Screening crystals of space group P-1 that contain tellurium for a given density

Which of 9 crystals of space group P-1 that contain tellurium has a density of 6.47 g/cm³, within 0.20 g/cm³? The density is calculated with PBE in VASP 6.6.1, one candidate at a time. We already have the mean atomic mass for all candidates, as listed here.

```
candidate	mean atomic mass (u)
Mg5Te2	53.8
Te	127.6
K4TeBr2	63.4
Pd2TeSe5	91.9
Bi6Te	197.4
SiTe	77.8
GeSnTe3	114.8
MoTe2	117.0
Si2Te4S	85.5
```

In previous results for crystals of space group P-1 that contain tellurium, the density is mostly higher when the mean atomic mass is higher. That trend guides which candidate to try. The first candidate is Si2Te4S, with a density of 5.09 g/cm³. Too low, so a higher mean atomic mass is wanted next. GeSnTe3, with 114.8 u, gives 5.75 g/cm³. The value falls short, so the next choice is Te, with a higher mean atomic mass of 127.6 u. It comes out at 6.37 g/cm³. The result is within the tolerance. This is the crystal we were searching for.